The target is a mean nearest-neighbour distance of 2.2784 Å for Nb2CN (Amm2), with a tolerance of 0.0020 Å. We vary the share of C replaced by Si and compute each setting with PBE in Quantum ESPRESSO 7.5. Runs are possible only at 0, 33.3, 66.7 and 100 %, and the search therefore stays within this set.

The first run, at 33.3 %, gives 2.2663 Å. The result falls short of the target. We test 66.7 % to learn which way the value moves and get 2.2787 Å.

That meets the tolerance, so no further run is needed. We interpolate between the runs and find 2.2784 Å at about 65.9 %.